Using the unnamed code and r2SCAN, a series of runs was performed on NbSiC2 (P6_3mc) to locate the pressure at which its lattice parameter c equals 10.7928 Å within 0.0200 Å. Calculations are available only at 0, 5, 10 and 20 GPa.

The search begins at 0 GPa, where the result is 10.9793 Å. So far the value is too high. It is known that pressure usually shortens the lattice parameters. The search therefore continues with 5 GPa, and the result is 10.8799 Å. The last two runs, joined by a straight line, point to approximately 9.4 GPa. At 10 GPa, the closest available setting, the value is 10.7891 Å. As this lies within the tolerance around the target value, 10.7928 Å, the search stops here after three runs.